The task is to find the biaxial strain in the (0001) plane that brings the mean nearest-neighbour distance of Mg3Te2Se (P3m1) to 2.677 Å, within 0.001 Å. Each run is a calculation with r2SCAN+D4 in VASP. The choice of setting is limited. A run can be made at -1, -0.5, 0, +0.5 and +1 % only.

We begin at -0.5 %. The result is 2.667 Å. So far the result is too low. It is known that stretching a crystal usually moves its atoms apart. The search therefore moves to 0 %. The value there is 2.672 Å. The last two runs define a straight line. It meets the target at roughly +0.50 %. The closest setting available is +0.5 %, with a result of 2.676 Å. This lies within the tolerance of the target, so the search ends.